Objective: find the biaxial strain in the (11-20) plane at which the mean nearest-neighbour distance of Ag5Pb2O6 (P-31m) reaches 2.169 Å within 0.001 Å. Each run is a PBE calculation in VASP. Runs are available only at the following settings: -1.5, -1, -0.5 and 0 %.

Run 1, at 0 %: 2.184 Å. Because stretching a crystal usually moves its atoms apart, and the value obtained so far is too high, the search moves to −0.5 %. This run gives 2.179 Å. A straight line through the two most recent results crosses the target at approximately −1.50 %. Calculated at −1.5 %: 2.169 Å. The search is terminated: the tolerance is satisfied after three runs.

All runs described above are listed below in order of execution.

\begin{tabular}{lr}
\hline
strain (\%) & mean nearest-neighbour distance (Å) \\
\hline
0 & 2.184 \\
-0.5 & 2.179 \\
-1.5 & 2.169 \\
\hline
\end{tabular}